Density of Y2Si2O7 (C2/m) as a function of biaxial strain in the (100) plane

Goal: the biaxial strain in the (100) plane where Y2Si2O7 (C2/m)'s density comes to 3.880 g/cm³, within 0.007 g/cm³. Calculations are done with PBE in VASP. The available settings are -1.6, -0.8, 0, +0.8 and +1.6 %, and no others.

At 0 %, the first run gives 3.920 g/cm³. At this point the value is too high. The next setting follows from a known fact: stretching a crystal usually lowers its density. So we take +0.8 %. This gives 3.884 g/cm³. This is within the tolerance of the target value. We stop here after two runs.